Search over strain along [001] under uniaxial stress for a target mean nearest-neighbour distance in TaNO (P2_1/c)

The question for this part of the work was at what strain along [001] under uniaxial stress the mean nearest-neighbour distance of TaNO (P2_1/c) comes to 2.0355 Å, within 0.0010 Å. We answered it with CHGNet 0.3.0 calculations in the chgnet package. The calculations could only be carried out at -3.6, -2.4, -1.2 and 0 %, so the answer has to be read from these settings.

Our starting point was -2.4 %, where the calculation gave 2.0442 Å. The result lay too high. To learn which way to move, we ran a second calculation at 0 %, giving 2.0330 Å.

The target therefore lies between the results at -2.4 % and 0 %, so we ran next at -1.2 %, which lies between them, and obtained 2.0360 Å. Since this is within the tolerance, the search was complete. Exactly 2.0355 Å would, on interpolating between the runs, be reached at about -1.00 %.